**Finding the pressure that sets the entropy at 298 K of SrS (rock salt)**

Question: at which pressure does the entropy at 298 K of SrS (rock salt) reach 33.88 J/(K·mol of atoms), within 0.10 J/(K·mol of atoms)? We answer this with PBEsol calculations in VASP 6.6.1. Only the settings 0, 1, 2, 3 and 4 GPa are available for runs.

We start at 2 GPa. The result is 32.80 J/(K·mol of atoms).
The value is below the target. To find the direction, a second run is made at 1 GPa. The result is 33.34 J/(K·mol of atoms).
A straight line through the last two runs reaches the target at about 0.0 GPa. The nearest available setting is 0 GPa, which gives 33.95 J/(K·mol of atoms).
This value is close enough to the target of 33.88 J/(K·mol of atoms). The search took three runs.